For Mg3ZnO4 (Pm-3m), the share of O replaced by N that gives a lattice parameter a of 4.2849 Å, within 0.0005 Å, is sought here with PET-OMat-S in UPET 0.3.1. Calculations can be carried out only at the following settings: 0, 3.12, 6.25 and 12.5 %.

Starting at 6.25 %, the result is 4.2877 Å.
The result lies above the target, but one run cannot tell which way to move. At 0 %, the second run gives 4.2784 Å.
A straight line through the last two runs reaches the target at about 4.4 %. The nearest available setting is 3.12 %, which gives 4.2847 Å.
Here the result falls within the tolerance, which concludes the search.